The bulk modulus of SiC (zinc blende) depends on the share of C replaced by Ge. We look for the share of C replaced by Ge that gives 82 GPa, within 7 GPa. For this we run PET-OMAD-S calculations in UPET. The calculations can be done only at 0, 25, 75 and 100 %.

At 0 %, the first run gives 213 GPa. The first run sits at one end of the available settings. Its value is too high. Settings on one side remain to be tried. Next comes 25 %, with a result of 159 GPa. The last two runs give a linear estimate of about 61 %. The nearest available setting is 75 %. There we get 99 GPa. Draw a straight line through the last two results. It meets the target near 89 %. The closest setting we can use is 100 %, which gives 77 GPa. This value is close enough to the target. No further runs are needed.